Control of mean nearest-neighbour distance in Cu4Pt (Immm) by biaxial strain in the (001) plane

Using MACE-MPA-0 in MACE 0.3.16, runs at several settings of the biaxial strain in the (001) plane are made until the mean nearest-neighbour distance of Cu4Pt (Immm) lies within 0.0010 Å of 2.5331 Å. Calculations are available only at 0, +0.8, +1.6 and +2.4 %.

At 0 %, the first run yields 2.5623 Å. Settings on only one side remain after the first run, at an extreme setting, returned a value that is too high. Running +1.6 % next gives 2.5434 Å.

A straight line through the two latest runs meets the target at roughly +2.47 %. The next run is therefore at +2.4 %, the nearest available setting, giving 2.5332 Å. This run is within the tolerance, and the search concludes after three runs.